The question here is which pressure brings the mean nearest-neighbour distance of Ti (bcc) to 2.7516 Å, with a tolerance of 0.0030 Å. The runs were done with PET-OMAD-S in UPET. Keep in mind that runs can be done only at 0, 1.5, 3 and 6 GPa.

The first run, at 0 GPa, gives 2.7781 Å.
The current result is too high. We know that pressure usually brings the atoms closer together, so we move to 1.5 GPa, and the value there is 2.7635 Å.
A straight line through the two latest results hits the target at about 2.7 GPa. The closest setting is 3 GPa, with a result of 2.7497 Å.
That is close enough to the target of 2.7516 Å, and the search stops.